This section looks for the biaxial strain in the (110) plane at which the density of CdCu2SnTe4 (I-42m) comes to 5.904 g/cm³ (to within 0.020 g/cm³). The calculations use r2SCAN in GPAW. The choice of settings is limited to -2.4, -1.2, 0, +1.2 and +2.4 %, and no further values can be calculated.

We begin at 0 %, which gives 5.987 g/cm³. The current value is too high. It is known that stretching a crystal usually lowers its density, so the appropriate next step is +1.2 %, for which the value is 5.898 g/cm³. The value lies inside the tolerance, so the search finishes with two runs.